## Looking through crystals of space group Cm that contain oxygen for a target value of minimum direct gap

Target: a minimum direct gap of 3.0 eV, within 0.1 eV, for one of 10 crystals of space group Cm that contain oxygen. Calculations are done one at a time with PBEsol in GPAW 26.7.0. Each candidate already has a calculated formation energy. These are:

```
candidate   formation energy (eV/atom)
Zn2Al3InO8                      −2.298
Ti3GeO8                         −2.748
Ba3Al2SnO8                      −2.550
Na3AgH4O4                       −1.109
MgZn3Cd2O6                      −1.474
Tl3Cu5O4                        −0.380
K3TaNb2O9                       −2.652
Ba3HfAl2O8                      −2.959
Y2ZrHfO7                        −3.513
Al3InSn2O8                      −2.155
```

Earlier results for crystals of space group Cm that contain oxygen show that those with a higher formation energy mostly have a smaller minimum direct gap. This guides the choice. Starting with Na3AgH4O4, the minimum direct gap comes out at 1.2 eV. The result is below target. Next comes Ba3Al2SnO8, whose formation energy is lower at −2.550 eV/atom, and it gives 2.1 eV. The result lies below the target. The next candidate therefore has a lower formation energy: Ba3HfAl2O8, at −2.959 eV/atom, which gives 3.0 eV. This is the crystal that was looked for, so the search stops here.